This section searches 10 crystals of space group R3m for an estimated Vickers hardness of 5.07 GPa, with a tolerance of 0.09 GPa. We compute the estimated Vickers hardness of one candidate after another with PBEsol in the unnamed plane-wave code. The starting point is the mean nearest-neighbour distance of each candidate, which earlier calculations supply as follows.

```
candidate,mean nearest-neighbour distance (Å)
AlGa2In2As5,2.49
GaInAsP,2.43
AlGa3InSb5,2.66
AlGa3InAs5,2.47
SiGe4SnN8,1.90
AlGa4Sb5,2.65
Al7Sb2As2P3,2.44
Ga5Sb3P2,2.47
AlGa3InP5,2.37
Ge11Sn3,2.51
```

The choice of the next candidate follows a trend seen in earlier results for crystals of space group R3m: a larger mean nearest-neighbour distance mostly comes with a lower estimated Vickers hardness. A first calculation, for AlGa3InP5, returns 6.90 GPa. Too high a value calls for a larger mean nearest-neighbour distance. With 2.43 Å, GaInAsP fits, and its calculation yields 5.26 GPa. A linear estimate from the last two results places the target near a mean nearest-neighbour distance of 2.44 Å. We take Al7Sb2As2P3, the closest of those left at 2.44 Å, and obtain 5.67 GPa. Against the rule of thumb, the result for Al7Sb2As2P3 moves away from the target. The mean nearest-neighbour distance is thus only part of the picture, and we go on. Since the result exceeds the target, the next candidate has a larger mean nearest-neighbour distance. We take AlGa3InAs5 (2.47 Å) and find 5.63 GPa. This result is too high, so we turn to a crystal with a larger mean nearest-neighbour distance: AlGa2In2As5, whose mean nearest-neighbour distance is 2.49 Å. It gives 5.03 GPa. With this crystal the search reaches its goal. It takes five runs in all.